For WMo3Se5S3 (P3m1), I determine with GFN1-xTB calculations in tblite the biaxial strain in the (0001) plane at which the volume per atom comes to 19.135 Å³ within 0.040 Å³. For this question I was limited to 0, +0.8, +1.6 and +2.4 %.

At 0 %, the first calculation yields 18.885 Å³.

At this point my result was too low. It is known that stretching a crystal usually gives it more volume, so the next setting I chose was +0.8 %, and it yielded 19.144 Å³.

The result agrees with 19.135 Å³ within the tolerance, which concluded the search. In total I made two runs.